## Locating a target minimum direct gap for Sc2GaN3 (P-3m1) by scanning the strain along [11-20] under uniaxial stress

We determine the strain along [11-20] under uniaxial stress at which the minimum direct gap of Sc2GaN3 (P-3m1) reaches 1.91 eV within 0.01 eV, using PBE calculations in FLEUR MaX-R8.1. Crystal structures were relaxed beforehand with PBEsol. The accessible settings are limited to -2.4, -1.6, -0.8 and 0 %.

Starting from 0 %, the result is 2.01 eV. Here the first setting, taken from one end of the range, gave too high a result. Consequently, the search moves to -1.6 %, which gives 1.89 eV. The target lies between the results at -1.6 % and 0 %, so -0.8 % is next. It gives 1.96 eV. Although the target of 1.91 eV falls between the results for -1.6 % and -0.8 %, neither neighbouring setting is within the tolerance. The nearest result, 1.89 eV, comes from -1.6 %. Interpolating linearly gives an estimate of about -1.37 %.